The question here is the strain along [0001] under uniaxial stress at which the maximum atomic spin moment of VSn2 (P6_422) comes to 0.770 μB, within 0.010 μB. It is answered by calculations with PBE in VASP 6.6.1. The crystal structures had been relaxed beforehand with PBEsol. Calculations can be done at 0, +1.2, +2.4 and +3.6 % and at no other setting.

Starting at +3.6 %, the result is 0.818 μB. A value that is too high at the outermost setting leaves a single direction open. The search therefore continues with +1.2 % and obtains 0.701 μB. A linear estimate from the last two runs puts the target at about +2.6 %. The nearest available setting, +2.4 %, gives 0.772 μB. This agrees with 0.770 μB to within the tolerance, and the search is complete.

All runs described in this section are collected in the following table in the order they were carried out.

```
strain (%)	max. spin moment of an atom (μB)
3.6	0.818
1.2	0.701
2.4	0.772
```